We search 10 crystals of space group I-4m2 for one whose minimum optical phonon frequency equals 40.19 cm⁻¹ within 7.00 cm⁻¹. Each candidate in turn gets a calculation with PET-OMat-S in UPET. For each candidate, the bulk modulus is already known from earlier calculations:

```
candidate	bulk modulus (GPa)
Ga2InSb3	40.02
Si4Ge2SnC3	113.82
In2AgAsSe2	44.86
Zn4CdO5	119.66
ScAl2N3	168.05
GaB2PN2	192.14
Si5C	108.57
CaMgTa2N4	216.45
Ga2BAsP2	89.71
MgCd4Te5	34.40
```

The choice follows a trend from earlier results for crystals of space group I-4m2: those with a higher bulk modulus mostly have a higher minimum optical phonon frequency.

We begin with CaMgTa2N4 and obtain 90.23 cm⁻¹.

Since the value is too high, we choose ScAl2N3, with a lower bulk modulus of 168.05 GPa. The calculation gives 215.42 cm⁻¹.

Against the rule of thumb, ScAl2N3 takes us further from the target. The bulk modulus does not decide the outcome alone. A lower bulk modulus should bring the value down, so we try MgCd4Te5 (34.40 GPa) and find 28.67 cm⁻¹.

A linear estimate from the last two results points to a bulk modulus near 42.64 GPa. The closest remaining candidate is In2AgAsSe2 (44.86 GPa), which yields 34.36 cm⁻¹.

The crystal thus fulfils the condition, and the search ends after four runs.